For ZrHfCN (R3m), the aim is a mean nearest-neighbour distance of 2.331 Å, within 0.003 Å, and the biaxial strain in the (0001) plane needed for it is sought through calculations with SevenNet-l3i5 in SevenNet 0.13.0. Runs could be performed at -3, -1.5, 0, +1.5 and +3 % and at no other settings.

The search begins at 0 %, which gives 2.301 Å. The value so far was too low. Since stretching a crystal usually moves its atoms apart, the next run moved to +3 %, which gave 2.332 Å. The result falls within the tolerance, which concluded the search.